Here the pressure is varied until the density of Al4CoNi3 (P4/mmm) lies within 0.01 g/cm³ of 6.13 g/cm³. Every run uses PBEsol and the program VASP 6.6.1. The calculations can be carried out only at the following settings: 0, 1.5, 3 and 6 GPa.

The opening run is made at 6 GPa, and it returns 6.33 g/cm³. Our value is too high at this stage. Since pressure raises the density, the next setting to try is 3 GPa, and it gives 6.23 g/cm³.

A linear estimate from the last two runs puts the target at roughly 0.0 GPa. The nearest setting we can use is 0 GPa, and there the result is 6.13 g/cm³. We are within the tolerance, so the search is complete.